Calculations with PBE0@PBE in GPAW 26.7.0, made one candidate at a time, are used to find which of 8 films that contain sulfur reaches an electron affinity of 2.83 eV, within 0.07 eV. The structures used here come from an earlier relaxation with PBE, a different method from the one used for the values.

The table that follows sets out the band gap for each candidate, taken from earlier calculations.

```
candidate       crystal structure                   film  band gap (eV)
Sn3S2O4(100)                    –  7 Å, S at the surface          1.773
CdPbSeS(11-20)                R3m                  4.2 Å          3.408
CdHgS2(11-20)                 R3m                 10.5 Å          2.425
HfSnS4(110)                I4_1/a                  8.8 Å          2.413
NaBiSeS(100)               Pmn2_1                  6.3 Å          2.546
PtS(101)                 P4_2/mmc                 18.3 Å          2.102
BiS2(001)                    C2/m                 22.0 Å          2.468
K2S3(100)                  Cmc2_1                 14.7 Å          3.090
```

Earlier results for films that contain sulfur show that those with a larger band gap mostly have a smaller electron affinity, which helps to guide the choice. First up is CdHgS2(11-20): its electron affinity comes out at 4.33 eV. That is too high, so the next candidate should have a larger band gap: K2S3(100), with 3.090 eV. It gives 2.68 eV. Since the value is below the target, a crystal with a smaller band gap comes next. NaBiSeS(100), whose band gap is 2.546 eV, yields 2.82 eV. That settles it: this is the crystal that meets the target of 2.83 eV.